**Locating a crystal of a given shear modulus among crystals with the rock-salt structure**

Among 12 crystals with the rock-salt structure, we look for a shear modulus of 37.2 GPa, within 2.0 GPa, and run MACE-MPA-0 in MACE 0.3.16 on one candidate at a time. Each candidate already has a calculated mean nearest-neighbour distance, shown in the table.

| candidate | mean nearest-neighbour distance (Å) |
|---|---|
| TiGe | 2.57 |
| AlP | 2.53 |
| InSe | 2.98 |
| NaH | 2.43 |
| AlAs | 2.64 |
| AlTe | 2.94 |
| CdSe | 2.87 |
| SnN | 2.45 |
| GeSe | 2.83 |
| TiN | 2.12 |
| RbH | 3.00 |
| LiI | 3.03 |

The choice follows a trend in earlier results for crystals with the rock-salt structure: a larger mean nearest-neighbour distance usually comes with a lower shear modulus.

The first candidate is GeSe, and its shear modulus comes out as 33.2 GPa. Since the value lies below the target, we choose a smaller mean nearest-neighbour distance and calculate AlAs (2.64 Å), which gives 38.2 GPa. It is the crystal the search is after, so no further candidate is checked.